# Search among crystals of three elements for a target band gap

Target: band gap of 3.28 eV (tolerance 0.20 eV). Candidates: 11 crystals of three elements. Method: PBE0, the unnamed code, one candidate per run. The calculations use structures previously relaxed with LDA.

The following table lists the known mean atomic mass of each candidate.

| candidate | mean atomic mass (u) |
|---|---|
| AlGa3P4 (P-43m) | 45 |
| AlIn3P4 (P-43m) | 62 |
| La2I3Br3 (Amm2) | 112 |
| Pb3TeS2 (I4/mmm) | 136 |
| ScAlN2 (P3m1) | 25 |
| La2I3Cl3 (Amm2) | 96 |
| AlGaO3 (R3c) | 29 |
| YSc3O6 (R3) | 32 |
| Ta3NbO10 (Pm) | 57 |
| La2I3F3 (Amm2) | 89 |
| MgV2O6 (C2/m) | 25 |

Trend used for selection, valid for crystals of three elements: a higher mean atomic mass usually goes with a smaller band gap, according to earlier results.

The search starts with AlGaO3, which gives 6.80 eV. Too high. Next candidate with a higher mean atomic mass: La2I3Cl3 (96 u), result 3.41 eV. The crystal sought has been found, after two runs.